I searched for the pressure that gives LuHfAlO5 (Amm2) a band gap of 5.636 eV, accepting a deviation of 0.005 eV. All runs used HSE06@PBE with GPAW 26.7.0. The crystal structures had been relaxed with r2SCAN before these calculations. The available settings are limited to 0, 2, 4 and 6 GPa, so the answer has to be taken from among these.

At 0 GPa, the calculation gives 5.604 eV.

With the first run at the end of the available range giving a value that is too low, all remaining settings lie on one side of it. Of these, 4 GPa is tried next and gives 5.676 eV.

Drawing a straight line through the two most recent points puts the target near 1.8 GPa, so the next run is at 2 GPa, the closest setting available, and it yields 5.634 eV.

The result is within the tolerance, which ends the search after three runs.

Below is a summary of every run mentioned above, listed in the order in which it was made.

```
pressure (GPa)  band gap (eV)
0                       5.604
4                       5.676
2                       5.634
```